We search 13 crystals that contain arsenic for one with a shear modulus of 23 GPa, within 1 GPa. Each candidate is calculated in turn with SevenNet-l3i5 in SevenNet. For each candidate the mean nearest-neighbour distance is already known from earlier calculations:

<table>
<tr><th>candidate</th><th>structure</th><th>mean nearest-neighbour distance (Å)</th></tr>
<tr><td>Bi4AsBrO4</td><td>C2/m</td><td>2.423</td></tr>
<tr><td>In3As2P</td><td>I-4m2</td><td>2.638</td></tr>
<tr><td>Ga4Sb2AsP</td><td>P1</td><td>2.482</td></tr>
<tr><td>In3AsPN</td><td>P3m1</td><td>2.407</td></tr>
<tr><td>BAs</td><td>zinc blende</td><td>2.087</td></tr>
<tr><td>In6SbAs3P2</td><td>Pm</td><td>2.648</td></tr>
<tr><td>Al3SbAsP</td><td>P3m1</td><td>2.476</td></tr>
<tr><td>Al5As3P2</td><td>R3m</td><td>2.415</td></tr>
<tr><td>AlGa4SbAs3P</td><td>Cm</td><td>2.468</td></tr>
<tr><td>BiAsO4</td><td>Cmmm</td><td>1.951</td></tr>
<tr><td>Ga2AsP</td><td>I-42d</td><td>2.409</td></tr>
<tr><td>Sb3As5</td><td>R3m</td><td>2.647</td></tr>
<tr><td>RbSrFe4As4</td><td>C2/m</td><td>2.518</td></tr>
</table>

For crystals that contain arsenic, earlier results suggest that as the mean nearest-neighbour distance rises, the shear modulus tends to fall. That helps in choosing which candidate to try.

Our first choice is Al3SbAsP, with a result of 28 GPa.

Too high, so we pick a larger mean nearest-neighbour distance. For RbSrFe4As4, with 2.518 Å, we get 25 GPa.

This is too high, so we go to a crystal with a larger mean nearest-neighbour distance: In3As2P, whose mean nearest-neighbour distance is 2.638 Å. It gives 25 GPa.

The result is above the target. Next is In6SbAs3P2, with a larger mean nearest-neighbour distance of 2.648 Å, which gives 23 GPa.

So this is the crystal that matches the target of 23 GPa, and the search ends.